Which of 14 crystals of space group Pm reaches a minimum direct gap of 3.38 eV, within 0.10 eV? We answer by computing candidates in turn with LDA in VASP. Earlier calculations give the formation energy of each candidate, as listed below.

| candidate | formation energy (eV/atom) |
|---|---|
| MgCdSn2O4 | -1.731 |
| Ge3Sn3N8 | -0.093 |
| HfSi2N4 | -1.424 |
| Si2Ge3SnN8 | -0.587 |
| CaCdSn2O4 | -1.836 |
| HfSi5N8 | -1.409 |
| Zn3BeCd4Se8 | -0.576 |
| In7BAs2P6 | -0.110 |
| AlGaSbP | -0.272 |
| Zn5CdHg2Se8 | -0.504 |
| TaSbO5 | -2.387 |
| BaZr2PbO6 | -3.259 |
| Zn5CdHg2Te8 | -0.304 |
| ScSb3Te5Se | -0.425 |

The choice of candidates follows a trend in earlier results for crystals of space group Pm. There, a higher formation energy mostly comes with a smaller minimum direct gap.

The first candidate is Zn5CdHg2Se8. Its minimum direct gap comes out as 0.26 eV.

This falls short of the target. The next candidate has a lower formation energy. We choose TaSbO5, with -2.387 eV/atom, which yields 2.22 eV.

The result is too low. We therefore pick a crystal with a lower formation energy: BaZr2PbO6, at -3.259 eV/atom. It gives 3.43 eV.

With this result inside the tolerance, the search identifies this crystal and stops.